**The band gap of crystals of three elements and the search for a prescribed value**

It is asked which of 12 crystals of three elements has a band gap of 3.1 eV, within 0.2 eV. The band gap is calculated with HSE06@PBE in GPAW for one candidate at a time. The structures used here had previously been relaxed with r2SCAN.

For all candidates the mean atomic mass is known in advance. The values are given in the following table.

\begin{tabular}{lrr}
\hline
candidate & structure & mean atomic mass (u) \\
\hline
CdGeP2 & I-42d & 62 \\
Pb4Te3Se & C2/m & 161 \\
SiCO4 & P-6m2 & 17 \\
GeSnC2 & Cm & 54 \\
YTaS4 & C2/c & 66 \\
Na2GeO3 & Cmc2\_1 & 28 \\
AlInS3 & Cm & 48 \\
Al2BP3 & P3m1 & 26 \\
SiSn3O8 & C2 & 43 \\
PbSb2O6 & P-31m & 61 \\
LiBiI4 & Imma & 121 \\
La3YO6 & Pm & 60 \\
\hline
\end{tabular}

Earlier results for crystals of three elements show that those with a higher mean atomic mass mostly have a smaller band gap. This is used to guide the choice of candidates. The calculation is first performed for GeSnC2, yielding a band gap of 2.8 eV. To raise the result, a crystal with a lower mean atomic mass is required, and SiSn3O8, with 43 u, is selected. It gives 3.1 eV. Since this value lies within the tolerance, the crystal is identified as the one that was sought, two runs having been made in all.